We have 9 crystals of space group P3m1 that contain antimony and want the one whose minimum optical phonon frequency is 71 cm⁻¹, give or take 3 cm⁻¹. Each candidate is calculated separately with PBE in VASP. From earlier calculations we already know the mean nearest-neighbour distance of each candidate:

```json
[
  {"candidate": "Al3SbAsP", "mean nearest-neighbour distance (Å)": 2.4734},
  {"candidate": "B3SbP2", "mean nearest-neighbour distance (Å)": 2.0009},
  {"candidate": "YGaSb2", "mean nearest-neighbour distance (Å)": 2.7869},
  {"candidate": "B2SbAs", "mean nearest-neighbour distance (Å)": 2.1393},
  {"candidate": "HfCdSbN", "mean nearest-neighbour distance (Å)": 2.2734},
  {"candidate": "ZnInNiSb", "mean nearest-neighbour distance (Å)": 2.6005},
  {"candidate": "Pb2SbCl", "mean nearest-neighbour distance (Å)": 3.0669},
  {"candidate": "Li3LaSbP", "mean nearest-neighbour distance (Å)": 2.7180},
  {"candidate": "Al2GaSbAs2", "mean nearest-neighbour distance (Å)": 2.5195}
]
```

What helps in picking candidates is that, for crystals of space group P3m1 that contain antimony, earlier results mostly pair a larger mean nearest-neighbour distance with a lower minimum optical phonon frequency.

First up is Al3SbAsP, with a minimum optical phonon frequency of 55 cm⁻¹. That is too low, so the next candidate should have a smaller mean nearest-neighbour distance: HfCdSbN, with 2.2734 Å. It gives 59 cm⁻¹. To bring the value up, the next candidate needs a smaller mean nearest-neighbour distance. That is B2SbAs, with 2.1393 Å, which gives 107 cm⁻¹. Here is where things stand after three runs: no match. The rule we searched by, together with what the runs gave, puts the mean nearest-neighbour distance of the wanted crystal somewhere from 2.1393 Å to 2.2734 Å. None of the remaining untried candidates sits in that range. Of everything computed, HfCdSbN came nearest, with 59 cm⁻¹.